### Target minimum direct gap for Si (diamond): a search over thickness of a hydrogen-capped film with (111) faces

At which thickness of a hydrogen-capped film with (111) faces does the minimum direct gap of Si (diamond) reach 1.72 eV, within 0.02 eV? I answer this with PBE calculations in ABINIT. Structures had been relaxed with r2SCAN prior to these runs. Runs are available at 6.3, 9.4, 12.6 and 15.7 Å and at no other settings.

Run one, at 6.3 Å: 1.99 eV. My first run used the setting at one end of the range, and its result came out too high. That leaves only settings on one side, so I ran 9.4 Å next, which gives 1.80 eV.

That moved toward the target without reaching it. The next run is further on, at 12.6 Å, and gives 1.71 eV. This meets the target within the tolerance, which ends the search after three runs.

I summarise all of these runs in the following table, in the order made.

| thickness (Å) | minimum direct gap (eV) |
|---|---|
| 6.3 | 1.99 |
| 9.4 | 1.80 |
| 12.6 | 1.71 |